**Finding the shear strain between [010] and [001] that gives AlGa5As4P2 (Pmm2) a chosen mean nearest-neighbour distance**

The question was at which shear strain between [010] and [001] the mean nearest-neighbour distance of AlGa5As4P2 (Pmm2) reached 2.3981 Å, within 0.0010 Å. We answered it with r2SCAN calculations in VASP. Runs were possible only at 0, +1.8, +3.6 and +5.4 %.

At 0 %, the first run gave 2.4131 Å. The first run sat at the edge of the available settings, and its value came out too high. That left one side to search. +1.8 % came next and gave 2.4059 Å.

Fitting a straight line to the last two points gave about +3.7 %. At +3.6 %, the nearest available setting, the value was 2.3985 Å. That fell within the tolerance. No further run was needed.